The aim of this experiment is to find the biaxial strain in the (0001) plane at which Li4TaV2BiO12 (R3) has a mean nearest-neighbour distance of 1.8816 Å, with a tolerance of 0.0007 Å. The runs use PBEsol in VASP 6.6.1. Within this protocol, a run can be made at each of 0, +0.8, +1.6 and +2.4 %, and at no setting outside this list.

At +2.4 %, the starting point, the calculation gives 1.8863 Å. The value so far is too high. Since stretching a crystal usually moves its atoms apart, the next run moves to +1.6 %, which gives 1.8816 Å. That is within the tolerance, and no further run is needed.